At which share of Si replaced by Ge does Si3N4 (I-43d) attain a refractive index of 2.327, within a tolerance of 0.010? Calculations with PBE in VASP 6.6.1 are used to answer this. Calculations are available only at the following settings: 0, 16.7, 66.7, 83.3 and 100 %.

The first run, at 100 %, gives 2.425. At the extreme setting used first, the computed value is too high. The remaining settings lie on a single side, and 66.7 % is taken next. It gives 2.325. The target is met at 66.7 %, where the value is 2.325. This concludes the search after two runs. From the runs on either side, the setting that gives exactly 2.327 is estimated by interpolation to be about 67.4 %.